Among 12 crystals of space group R-3, the one with a volume per atom of 32.1 Å³, within 0.9 Å³, was sought. The volume per atom was calculated for one candidate at a time at the PBEsol level with VASP.

The candidates are listed below together with their known mean atomic mass.

```
candidate  mean atomic mass (u)
S                         32.06
LiNbO3                    29.57
Br                        79.90
TiZnO3                    32.25
Ge                        72.63
LaYF6                     42.73
ScGaCl6                   40.92
Ni6CuS16                  40.38
CaSnCl6                   46.44
LuAsF6                    45.48
RbZnBr3                   78.11
SrSiH6                    15.22
```

Among crystals of space group R-3, a higher mean atomic mass has been found in earlier results to go mostly with a larger volume per atom, and the selection was guided accordingly.

The calculation for ScGaCl6, chosen as the first candidate, yielded 29.8 Å³.

This result is too low, so a crystal with a higher mean atomic mass was chosen next: LuAsF6, whose mean atomic mass is 45.48 u. It gave 10.9 Å³.

With LuAsF6, the result departed from the target despite the rule of thumb, so the mean atomic mass is evidently not decisive on its own. The search was then continued. A crystal with a higher mean atomic mass was required, since the result was too low. For Br, with 79.90 u, the calculation yielded 32.1 Å³.

This crystal is therefore the one that was sought, and the search was ended.